Using GPAW with r2SCAN, we search for the thickness of a film with (100) faces that brings the minimum direct gap of AlInP2 (P-4m2) to 1.826 eV within 0.040 eV. The accessible settings are restricted to 6, 10, 14 and 18 Å.

Starting at 6 Å gives 1.014 eV. Since the first run used an end setting and fell short, the remaining candidates lie on one side only. The next run, at 10 Å, gives 1.669 eV. The step went the right way but not far enough, so 14 Å follows. It gives 1.758 eV. The last step did not go far enough. The next run, at 18 Å, gives 1.848 eV. This meets the target of 1.826 eV within tolerance, ending the search after four runs.